Using PBE in SIESTA, the ionisation energy is calculated for candidates from 12 films that contain sulfur in turn until one lies within 0.08 eV of 5.52 eV. Geometries come from a prior relaxation with r2SCAN.

Earlier calculations give the band gap for every candidate, as shown in the following table.

| candidate | crystal structure | film | band gap (eV) |
|---|---|---|---|
| KYS2(11-20) | R-3m | 10.1 Å | 1.955 |
| BaTeS2(100) | P-42_1m | 14.4 Å | 1.212 |
| ZnCdSeS(11-20) | R3m | 6.0 Å | 2.071 |
| Zn2SeS(11-20) | P3m1 | 9.7 Å | 2.557 |
| Zn5TeSe2S2(100) | Imm2 | 4.0 Å | 2.332 |
| InCuSeS(010) | Cc | 8.0 Å | 0.886 |
| Cs2S3(100) | Cmc2_1 | 11.4 Å | 1.542 |
| NaLuS2(11-20) | R-3m | 3.9 Å | 3.128 |
| ZnHg2TeS2(100) | Imm2 | 4.3 Å | 2.049 |
| Cd2HgSeS2(010) | Cm | 4.1 Å | 2.034 |
| BiS2(001) | C2/m | 22.0 Å | 1.189 |
| BaSnS2(010) | P2_1/c | 12.5 Å | 1.978 |

For films that contain sulfur, earlier results link a larger band gap with a higher ionisation energy in most cases. Candidates are picked on that basis.

1. InCuSeS(010) is calculated first and gives 4.97 eV.
2. To bring the value up, BaTeS2(100) is calculated next, with a larger band gap of 1.212 eV. It yields 5.20 eV.
3. Joining the two most recent results by a straight line indicates a band gap of about 1.666 eV. Among those left, Cs2S3(100) (1.542 eV) lies nearest and gives 3.84 eV.
4. For Cs2S3(100), the result departs from the rule of thumb and moves away from the target. Factors besides band gap play a role here. The search proceeds. Since the value is below the target, a crystal with a larger band gap is chosen next. This is NaLuS2(11-20) (3.128 eV), which gives 5.48 eV.

This is within the tolerance. The search ends after four runs with this crystal.